I search for the pressure that gives ReMoTe4 (P-6m2) a density of 9.752 g/cm³, within 0.060 g/cm³. The runs use rev-vdW-DF2 in VASP. Keep in mind that the setup allows 0, 2, 4 and 6 GPa and nothing else.

I start at 0 GPa and get 8.586 g/cm³. So far the value comes out too low. I choose 4 GPa next because pressure raises the density, and it gives 9.404 g/cm³. Drawing a straight line through the last two results, I expect the target near 5.7 GPa. I run the nearest available setting, 6 GPa, and get 9.712 g/cm³. That is within the tolerance, and the search stops here.